Question: at which pressure does the band gap of PbS (rock salt) reach 0.54 eV, within 0.01 eV? Calculations with r2SCAN in VASP 6.6.1 are used to find out. The available settings are 0, 1, 2 and 3 GPa, and no others can be run.

Beginning with 2 GPa, the value comes out at 0.58 eV. The value is above the target. To learn the direction, 1 GPa is tried next and gives 0.64 eV.

On a linear estimate the target lies at about 2.7 GPa. The closest setting that can be run is 3 GPa: 0.52 eV. Result: no setting found. The target, 0.54 eV, lies between what 2 GPa and 3 GPa give. These two are neighbours and both fall outside the tolerance. Of the two, 3 GPa is closer, at 0.52 eV. A linear estimate places the target near 2.7 GPa.